### Search for a target effective hole mass among crystals that contain gallium

This section searches 11 crystals that contain gallium for an effective hole mass of 0.10 mₑ, with a tolerance of 0.01 mₑ. The effective hole mass of each candidate is computed in turn with VASP at the r2SCAN level.

Earlier calculations provide the minimum direct gap for all candidates, as listed below.

```
candidate    structure  minimum direct gap (eV)
Ga3InAs4          Amm2                     0.39
Sc3GaN4             Pm                     1.81
Al4Ga2Sb5As         Cm                     0.83
ScAlGaInAs4         Pm                     0.98
Al2Ga4As3P3         Pm                     1.68
Ga2In2Te3Se       Fmm2                     0.72
CaGaGeH           P3m1                     1.36
AlGaIn2Sb4        Pmm2                     0.44
AlGa2Sb3            Cm                     0.58
GaInBP3           Imm2                     0.69
GaPbBO4           Pnma                     3.73
```

For crystals that contain gallium, earlier results indicate that the effective hole mass is mostly larger when the minimum direct gap is larger. This rule guided the next choice.

The search begins with AlGaIn2Sb4, which gives 0.07 mₑ.

The value is below the target, and GaInBP3, with a larger minimum direct gap of 0.69 eV, is tried next. It gives 0.23 mₑ.

A straight line through the last two results puts the target at a minimum direct gap of about 0.49 eV. Of the crystals left, AlGa2Sb3 comes nearest, at 0.58 eV, and gives 0.10 mₑ.

The target is met by AlGa2Sb3, with a value of 0.10 mₑ.